At which pressure does the lattice parameter c of InCu3PdBi (P-6m2) reach 5.61 Å within 0.01 Å? Determined by calculations with PBE in VASP 6.6.1. Of all settings, only 0, 2, 4 and 8 GPa can be used for runs.

Run 1 at 0 GPa: 5.67 Å. As pressure usually shortens the lattice parameters, a value that is too high points to 2 GPa. That run gives 5.62 Å. That matches 5.61 Å within tolerance, and the search stops here, after two runs.